Which of 11 crystals of space group C2/m has a longitudinal speed of sound of 3.70 km/s, within 0.20 km/s? To answer this, PET-OMAD-S calculations in UPET were run for one candidate at a time. Earlier calculations had already given the mean nearest-neighbour distance for every candidate. These values are shown in the table.

| candidate | mean nearest-neighbour distance (Å) |
|---|---|
| Sc5InN6 | 2.2173 |
| Al2O3 | 1.7930 |
| ZrHfTi2S8 | 2.4395 |
| Cd3Pb9Te6Se4S2 | 2.9946 |
| Y2Sc2AlN5 | 2.1816 |
| Y2Sc2InN5 | 2.2748 |
| Zn4TeSe2S | 2.5526 |
| Zr3MoC4 | 2.2529 |
| AgAuPt2 | 2.7721 |
| Y2Sc2GaN5 | 2.1922 |
| NbReSi4 | 2.6164 |

Earlier data on crystals of space group C2/m linked a larger mean nearest-neighbour distance with a lower longitudinal speed of sound in most cases. This relation, limited to crystals of space group C2/m, directed the search.

The first calculation, for Zn4TeSe2S, returned 4.23 km/s. Above target, so the search moved to a larger mean nearest-neighbour distance: NbReSi4 (2.6164 Å) gave 6.95 km/s. NbReSi4 did not follow the rule of thumb: its result moved away from the target. Factors besides the mean nearest-neighbour distance played a part, and further candidates were calculated. Since the value exceeded the target, Cd3Pb9Te6Se4S2 was chosen for its larger mean nearest-neighbour distance of 2.9946 Å. Its result was 3.02 km/s. The result lay below the target. The next candidate, AgAuPt2, had a smaller mean nearest-neighbour distance (2.7721 Å) and gave 3.81 km/s. This was the crystal sought, and the search for 3.70 km/s ended after four runs.